Which biaxial strain in the (0001) plane gives Al2GaSb2As (P3m1) the desired minimum direct gap

We seek the biaxial strain in the (0001) plane that brings the minimum direct gap of Al2GaSb2As (P3m1) to 1.126 eV. The tolerance is 0.008 eV. Calculations use B3PW91 in PySCF 2.15.1. Structural relaxation was done separately, with PBE. Calculations are available only at -2.25, -1.5, -0.75 and 0 %.

The first run, at -0.75 %, gives 1.110 eV. This falls short of the target. A single run gives no direction. At 0 %, the result is 1.066 eV. This step went in the wrong direction. At -2.25 %, on the other side, the result is 1.178 eV. Drawing a straight line through the last two results points to about -1.21 %. At the nearest setting, -1.5 %, the result is 1.149 eV. Results for -1.5 % and -0.75 % enclose the target of 1.126 eV. These settings are neighbours, and both miss the tolerance. The best result is 1.110 eV, for -0.75 %. Interpolating linearly gives an estimate of about -1.06 %.

The table below lists all runs in the order in which they were made.

```
strain (%)  minimum direct gap (eV)
-0.75                         1.110
0                             1.066
-2.25                         1.178
-1.5                          1.149
```